A crystal with a band gap of 0.49 eV, within 0.10 eV, is sought among 11 crystals of space group P6_3/mmc. One candidate at a time is calculated with WC in SIESTA. The mean atomic mass of each candidate is already known and is listed below.

| candidate | mean atomic mass (u) |
|---|---|
| Cu3Sn | 77.34 |
| CaHBr | 40.33 |
| RbBiTe2 | 137.41 |
| CaHCl | 25.51 |
| ScHfSi | 83.84 |
| Li2MgPb | 61.35 |
| InAgO2 | 63.67 |
| AlAgO2 | 41.71 |
| CaHI | 56.00 |
| Na3Sb | 47.68 |
| BaTiS3 | 56.28 |

Among crystals of space group P6_3/mmc, a higher mean atomic mass mostly goes with a smaller band gap. This is known from earlier results. We use it to choose the next candidate.

Candidate 1 is Li2MgPb. Its band gap is 0.00 eV. Too low a result calls for a lower mean atomic mass. The candidate Na3Sb, at 47.68 u, gives 0.45 eV. The crystal therefore meets the target. No further candidates were examined.